## The hunt for a set longitudinal speed of sound among crystals of space group Pmm2 that contain nickel

Which of 9 crystals of space group Pmm2 that contain nickel has a longitudinal speed of sound of 5.3 km/s, within 0.1 km/s? Calculations with EAM in LAMMPS, one candidate at a time, can find out. Known values of mean atomic mass for all candidates are collected below.

| candidate | mean atomic mass (u) |
|---|---|
| AlCoNiPt | 85 |
| NiCu5AgPt | 85 |
| Co3NiPdPt | 89 |
| Fe4Ni2PdPt | 80 |
| Fe3Co2Ni7 | 58 |
| FeCoNi | 58 |
| Fe3Ni4Pd2Pt3 | 100 |
| Co2Ni2Cu3Pd | 67 |
| Fe2Ni3Pd2Pt | 87 |

Previous results offer a hint for crystals of space group Pmm2 that contain nickel: where the mean atomic mass is higher, the longitudinal speed of sound is mostly lower.

A calculation for Co3NiPdPt opens the search and yields 4.7 km/s.

Below the target, then. Next in line is Fe4Ni2PdPt, chosen for its lower mean atomic mass of 80 u, and it gives 4.4 km/s.

Here Fe4Ni2PdPt goes the wrong way, which shows that mean atomic mass is not the whole story. The search continues. Since the value is below the target, Fe3Co2Ni7 follows, its mean atomic mass of 58 u being lower. It returns 5.3 km/s.

That matches the target of 5.3 km/s, so this crystal is the one sought.